### Finding the strain along [100] under uniaxial stress that gives Zr2TiSiO8 (Cmmm) a chosen volume per atom

We searched for the strain along [100] under uniaxial stress that gave Zr2TiSiO8 (Cmmm) a volume per atom of 10.740 Å³, within 0.009 Å³. The calculations used r2SCAN in the unnamed plane-wave code. The answer had to come from runs at -3, -2, -1 and 0 %. Those were the only settings allowed.

At 0 %, the first run gave 10.920 Å³. We had a value that was too high. The physics was clear: stretching a crystal usually gives it more volume. So -2 % came next. Its result was 10.801 Å³.

From the last two runs, a straight line gave about -3.0 %. We took -3 %, the closest available. It gave 10.746 Å³. That fell within the tolerance. No further run was needed.